Our aim is a crystal with a bulk modulus of 172 GPa, within 6 GPa, among 11 crystals of space group Amm2. We calculate candidates one after the other with PET-OMAD-S in UPET 0.3.1.

The candidates and their volumes per atom, known from earlier calculations, appear in the table.

| candidate | volume per atom (Å³) |
|---|---|
| Sc3Cu2AuSi3 | 15.68 |
| Ti2TaNbSi8 | 14.23 |
| La2CdGe | 28.28 |
| Zr2TiTaSi8 | 15.25 |
| Pd5PtGe3 | 14.84 |
| V6BC3 | 9.04 |
| Mg7HgTe2Se6 | 28.12 |
| Si15C | 18.52 |
| Sc2Zn2CdPd | 17.36 |
| Mo2Si3Ge | 13.65 |
| Ca2CdSb | 28.81 |

For crystals of space group Amm2, earlier results show that the bulk modulus mostly falls as the volume per atom rises, with a larger volume per atom giving a lower bulk modulus. This steers the search. The first candidate is Si15C, and its bulk modulus comes out at 93 GPa. We are below the target and move to a smaller volume per atom: Mo2Si3Ge, at 13.65 Å³, yields 194 GPa. A linear estimate from the last two results suggests a volume per atom of roughly 14.71 Å³. The closest remaining candidate is Pd5PtGe3, with 14.84 Å³, whose calculation yielded 171 GPa. The result identifies this crystal as the one sought, which completes the search.